Task: among 15 crystals of two elements, find one with a density of 6.6 g/cm³ ± 0.3 g/cm³. Each candidate is calculated separately with PBEsol in VASP 6.6.1.

Already available for every candidate is its mean atomic mass:

| candidate | structure | mean atomic mass (u) |
|---|---|---|
| Ti3Ta | Fm-3m | 81.14 |
| MgH2 | I4_1/amd | 8.77 |
| BN | wurtzite | 12.41 |
| InH | CsCl type | 57.91 |
| BaTe | P4/nmm | 132.47 |
| MgSi | Pnma | 26.20 |
| La3Te4 | I-43d | 132.45 |
| WSe | NiAs type | 131.41 |
| CrB | Cmcm | 31.40 |
| SrCl2 | P3m1 | 52.84 |
| Sr3Ca | Cu3Au type | 75.73 |
| PdSn | Pnma | 112.56 |
| ZnS | P6_3/mmc | 48.72 |
| VH | CsCl type | 25.98 |
| MgTe | zinc blende | 75.95 |

In earlier results for crystals of two elements, mean atomic masses and densities mostly rise together: a higher mean atomic mass, a higher density. The selection follows this trend. We start with SrCl2 and obtain 2.6 g/cm³. Below the target. Next is PdSn, whose mean atomic mass is higher at 112.56 u, with a result of 9.8 g/cm³. Linear estimate: mean atomic mass ≈ 86.02 u. Closest remaining candidate: Ti3Ta, at 81.14 u. Result: 8.0 g/cm³. A straight line through the last two results gives a target mean atomic mass of about 56.70 u. InH, at 57.91 u, is the closest one left and yields 6.5 g/cm³. It meets the target 6.6 g/cm³, and the search ends with this crystal.